Finding the right pressure for a chosen density in V2CuS4 (spinel)

At which pressure does the density of V2CuS4 (spinel) reach 4.548 g/cm³, within 0.020 g/cm³? Calculations with PBEsol in GPAW 26.7.0 can answer this. Runs were possible at a fixed set of settings only. These were 0, 1.5, 4.5 and 6 GPa.

A first calculation at 0 GPa gives 4.225 g/cm³. The search tries 4.5 GPa next and gets 4.508 g/cm³. The reason for this choice is simple. The value was too low, and pressure raises the density. The change helped but fell short. A run further along, at 6 GPa, gives 4.556 g/cm³. The target is reached, and the search ends after three runs.